The aim here is to find the biaxial strain in the (0001) plane at which the strain normal to the plane of Zn3HgS4 (P3m1) equals 0.70 % to within 0.10 %. The calculations use PBE as implemented in VASP. Calculations are available only at -1.5, -0.75, +0.75 and +1.5 %.

The search starts at -0.75 %, where the result is 0.48 %.

So far the value is too low. It is known that a crystal that is stretched in a plane usually gets thinner across it. The next run accordingly used -1.5 % and obtained 0.96 %. The neighbouring settings -1.5 % and -0.75 % give results on either side of 0.70 %, both outside the tolerance. No setting in the search satisfies it. The best available is -0.75 %, with 0.48 %, while a linear estimate puts the target at about -1.09 %.